### Which of the crystals of space group P-6m2 that contain tungsten reaches a chosen mean nearest-neighbour distance

Using PET-MAD-S 1.6 in UPET 0.3.1, we calculate the mean nearest-neighbour distance of 10 crystals of space group P-6m2 that contain tungsten one after the other until one reaches 2.76 Å within 0.01 Å. Each candidate comes with a known mean atomic mass, listed here.

| candidate | mean atomic mass (u) |
|---|---|
| TiWN2 | 64.9 |
| TaW2N3 | 98.4 |
| TaW2CN2 | 98.1 |
| Ti2W3N5 | 71.7 |
| TiRuWC | 86.2 |
| W3Mo5N8 | 71.5 |
| HfWN2 | 97.6 |
| ZrWN2 | 75.8 |
| ZrW9 | 174.6 |
| Hf2WMoN4 | 86.6 |

Within crystals of space group P-6m2 that contain tungsten, a crystal with a higher mean atomic mass mostly also has a larger mean nearest-neighbour distance, according to earlier results. The choice of the next candidate rests on this.

A first calculation, for Hf2WMoN4, returns 2.18 Å. We are below the target and move to TaW2N3, whose mean atomic mass of 98.4 u is higher. This gives 2.19 Å. Since the result falls short of the target, the next candidate has a higher mean atomic mass. We take ZrW9 (174.6 u) and find 2.77 Å. The result meets the target of 2.76 Å, so this crystal is the one sought.